Using LDA in CP2K 2026.2, we will calculate the electron affinity of 11 films that contain indium one by one until we find one at 4.54 eV, allowing a deviation of 0.04 eV. Before these calculations, the crystal structures had been relaxed with PBE. Before we start, let's look at the band gap of each candidate, as found in earlier calculations.

```
candidate         crystal structure    film  band gap (eV)
ScInCdO4(11-20)                 R3m   5.2 Å          1.174
AlIn2Cu3O6(010)                C2/m   9.6 Å          0.230
Al3Ga2InSb6(100)                 C2   6.7 Å          0.369
GaInSbAs(100)                  Pmm2  10.9 Å          0.336
InAlSb2(11-20)                 P3m1   4.5 Å          1.476
In2O3(0001)                    R-3c   4.9 Å          1.066
AlGaInBSb4(010)                  Cm   4.3 Å          1.099
In5AsP4(100)                  I-4m2   4.2 Å          1.618
AlGaInN3(11-20)                P3m1   4.9 Å          0.606
ScInO3(0001)                    R-3  14.5 Å          2.678
Al2GaInN4(11-20)               P3m1   4.9 Å          0.888
```

For films that contain indium, earlier results show a common pattern: when the band gap is larger, the electron affinity is mostly smaller. Let's use that to pick candidates. Starting with InAlSb2(11-20), the calculation yields 3.91 eV. Because the result is too low, we choose Al3Ga2InSb6(100), whose band gap of 0.369 eV is smaller. Its result is 4.73 eV. Next, we draw a straight line through the last two results. It meets the target near a band gap of 0.626 eV, so we take AlGaInN3(11-20), the closest remaining candidate at 0.606 eV, and get 4.79 eV. Here AlGaInN3(11-20) breaks the rule of thumb, since its result lies further from the target. This shows that band gap is not everything, so we keep searching. Because the result is too high, we choose In2O3(0001), whose band gap of 1.066 eV is larger. Its result is 5.04 eV. Contrary to expectation, In2O3(0001) moved the result away from the target. The band gap alone does not decide the outcome, and the search goes on. Because the result is too high, we choose ScInCdO4(11-20), whose band gap of 1.174 eV is larger. Its result is 4.56 eV. This crystal matches the target, which ends the search after five runs.